This search looks for the biaxial strain in its plane that brings the minimum direct gap of Mo2Te3S (single layer) to 0.88 eV, to within 0.02 eV, using LDA in the unnamed plane-wave code. Runs are available at 0, +1.2, +2.4 and +4.8 % and at no other settings.

To begin with, a run at +2.4 % gives 1.07 eV. The result lies above the target. To find out which way to go, a second run is made at +1.2 %, and it gives 1.16 eV. On a linear estimate, the target lies at about +4.9 %. The nearest setting that can be used is +4.8 %, and it gives 0.87 eV. The result sits close enough to the target to count as a hit, and the search finishes after three runs.